**Finding a match in Young's modulus among crystals that contain nickel**

Here's a search through 9 crystals that contain nickel for a Young's modulus of 168.6 GPa (tolerance 5.0 GPa). Each Young's modulus is a MACE-MPA-0 calculation in MACE, done one candidate at a time. Here is the volume per atom for each candidate, taken from earlier calculations:

```json
[
  {"candidate": "Sc2Ni3S2 (R-3m)", "volume per atom (Å³)": 15.110},
  {"candidate": "Fe2NiPt (R3m)", "volume per atom (Å³)": 13.027},
  {"candidate": "Co3Ni4Si4 (P3m1)", "volume per atom (Å³)": 11.435},
  {"candidate": "Ni3RuSi8 (Cmmm)", "volume per atom (Å³)": 13.894},
  {"candidate": "Al8CoNiIr2 (C222)", "volume per atom (Å³)": 15.168},
  {"candidate": "Ni3Pd (Cmmm)", "volume per atom (Å³)": 12.181},
  {"candidate": "TiCdNiCu (P4mm)", "volume per atom (Å³)": 15.066},
  {"candidate": "In3NiAg (P3m1)", "volume per atom (Å³)": 20.647},
  {"candidate": "Al6NiPt2Ru3 (Cmmm)", "volume per atom (Å³)": 13.627}
]
```

The earlier results for crystals that contain nickel point to a trend: a larger volume per atom mostly goes along with a lower Young's modulus. That's what guides the choice here.

1. The first candidate is In3NiAg, and its Young's modulus comes out at 64.8 GPa.
2. Too low. Moving to a smaller volume per atom, the next candidate is Al8CoNiIr2 (15.168 Å³), which gives 128.4 GPa.
3. Going by a straight line through the last two results, the target sits at roughly 11.705 Å³ in volume per atom. Next is Co3Ni4Si4 (11.435 Å³), the closest match left, at 169.0 GPa.

It's within the tolerance, so this is the one. Total: three runs.